### Finding the pressure that gives Ga2BiAs (P-4m2) a target Fermi velocity

You vary the pressure for Ga2BiAs (P-4m2) until its Fermi velocity comes to 10.360 ×10⁵ m/s within 0.010 ×10⁵ m/s. The calculations run in SIESTA 5.4.2 with LDA. You can run the calculation only at 0, 0.5, 1, 1.5 and 2 GPa.

Run one uses 1 GPa and returns 10.518 ×10⁵ m/s.

The value is above the target. A single run gives no direction, so you try 0 GPa next and get 10.362 ×10⁵ m/s.

The value is within the tolerance, and the search ends after two runs.